To find the pressure that brings the volume per atom of TiO2 (Fd-3m) to 23.991 Å³ (within 0.060 Å³), I ran a series of MACE-MPA-0 calculations with MACE. Only the following settings are available for the runs: 0, 1.5, 3 and 4.5 GPa.

At 0 GPa the result is 24.869 Å³.
The value so far is too high. Since pressure lowers the volume per atom, the next setting to try is 1.5 GPa, and that gives 24.421 Å³.
A straight line through the last two runs reaches the target at about 2.9 GPa. The nearest available setting is 3 GPa, which gives 24.008 Å³.
That is within the tolerance, so the search stops here.